**On the biaxial strain in the (0001) plane at which SrTiNi2Bi2 (R3m) attains a set in-plane stress**

The biaxial strain in the (0001) plane is to be found at which SrTiNi2Bi2 (R3m) has an in-plane stress of -2.05 GPa, within 0.20 GPa. Calculations are done with MACE-MPA-0 in MACE. No settings other than -1.6, -0.8, +0.8 and +1.6 % are available for runs.

At +1.6 %, the first result is 1.80 GPa.

The value so far is too high. Since more stretching needs more tensile stress, -0.8 % was run next. It gave -0.96 GPa.

A straight line through the last two runs reaches the target at about -1.75 %. The nearest available setting, -1.6 %, gives -1.95 GPa.

With this, the target of -2.05 GPa is matched within the tolerance. The search ends here.